Among 13 crystals of space group I-4m2 that contain arsenic, the search is for one with a bulk modulus of 98.57 GPa within 2.00 GPa, using PET-MAD-S 1.6 calculations in UPET, one candidate at a time. Each candidate's mean nearest-neighbour distance, known from earlier calculations, appears in the following table.

```
candidate   mean nearest-neighbour distance (Å)
AlB2As3                                  2.1674
Al2InSb2As                               2.6168
AlGa2As2P                                2.4146
Ga3SbAs2                                 2.5044
Al5In2As7                                2.4900
Ga5Sb4As                                 2.6068
Al2GaAsN2                                2.0243
AlIn2Sb2As                               2.6707
Al3Sb2As                                 2.5857
GaIn2As2P                                2.5212
Al2InAs2P                                2.4614
Al2GaSbAs2                               2.5093
Ga2InB2As5                               2.2884
```

For crystals of space group I-4m2 that contain arsenic, earlier results point to a link: a larger mean nearest-neighbour distance usually comes with a lower bulk modulus. The search uses this as a guide.

1. Starting with AlIn2Sb2As, the calculation gives 48.87 GPa.
2. The value lies below the target, so the search turns to a smaller mean nearest-neighbour distance and takes Ga2InB2As5, at 2.2884 Å. This gives 82.22 GPa.
3. Drawing a straight line through the two latest results gives a mean nearest-neighbour distance of about 2.1010 Å. Among the remaining crystals, AlB2As3 (2.1674 Å) is nearest, with a result of 98.81 GPa.

Here the search stops, since this crystal meets the target within the tolerance.